## How the biaxial strain in the (001) plane controls the mean nearest-neighbour distance of BaCaF4 (P4/mmm)

Here the task is to find which biaxial strain in the (001) plane gives BaCaF4 (P4/mmm) a mean nearest-neighbour distance of 2.519 Å, within 0.002 Å, and MACE-MPA-0 calculations in MACE do the work. What we have to work with is a fixed set of settings, namely 0, +1, +2 and +3 %.

The first run is at 0 %, and it comes out at 2.507 Å. What we have so far is too low. Physics helps here: stretching a crystal usually moves its atoms apart. Following that, the next setting is +2 %, and it gives 2.534 Å.

From the last two runs, a straight line suggests about +0.9 %. So +1 % is next, being the nearest we have, and it comes out at 2.520 Å. That result is within the tolerance, and the search ends.